Which of the crystals of space group P-3m1 that contain sulfur has the effective hole mass we want

Here we have 10 crystals of space group P-3m1 that contain sulfur, and we want the one whose effective hole mass is 0.48 mₑ, give or take 0.01 mₑ. The effective hole mass of each candidate gets calculated with r2SCAN in the unnamed plane-wave code, one after the other.

From earlier calculations we already know the band gap of each candidate:

```
candidate  band gap (eV)
Ba3SeS2             2.45
Mg2PbSe2S           1.39
HgPb2SeS2           0.45
Ba2MgS3             2.40
CdPb2SeS2           0.91
MgPb2SeS2           0.63
MgPb2S3             0.73
CaCu2S2             1.62
ScGa2InS6           0.37
Sr2MgS3             2.93
```

So for crystals of space group P-3m1 that contain sulfur, earlier results say the band gap and the effective hole mass mostly rise together. A larger band gap tends to mean a larger effective hole mass, and we pick on that basis.

1. The first candidate is MgPb2SeS2, and it gives 0.26 mₑ.
2. This undershoots. The search turns to CaCu2S2, whose band gap is larger at 1.62 eV. The result is 0.48 mₑ.

This is the crystal that meets 0.48 mₑ, and we stop.